**Tuning the maximum zone-centre phonon frequency without LO shift of AlCo (CsCl type) through the biaxial strain in the (001) plane**

The task is to find the biaxial strain in the (001) plane at which AlCo (CsCl type) has a maximum zone-centre phonon frequency without LO shift of 340.74 cm⁻¹. A deviation of 1.00 cm⁻¹ is allowed. Each run uses PBE in VASP 6.6.1. Settings in between cannot be run. The allowed settings are -2, -1, 0, +1 and +2 %.

We start at 0 %. The result is 327.45 cm⁻¹. This value is too low. One run does not show which way to go. So we make a second run at +2 %. It gives 312.39 cm⁻¹. A linear estimate from the last two runs points to about -1.8 %. We take the nearest setting, -2 %. The result is 341.09 cm⁻¹. The value lies within the tolerance. We stop after three runs.